At which pressure does Ge3SnTe2S2 (P4/mmm) reach a density of 5.723 g/cm³, within 0.009 g/cm³? We answer this with PBEsol calculations in VASP. Runs can only be done at 0, 0.5, 1, 1.5 and 2 GPa.

First, at 2 GPa: 5.806 g/cm³. So far the result is too high. Given that pressure raises the density, 1.5 GPa is the natural next step, and it gives 5.763 g/cm³.

A straight line through the last two runs reaches the target at about 1.03 GPa. The nearest available setting is 1 GPa, which gives 5.719 g/cm³. After three runs, 1 GPa gives 5.719 g/cm³, which meets the target of 5.723 g/cm³.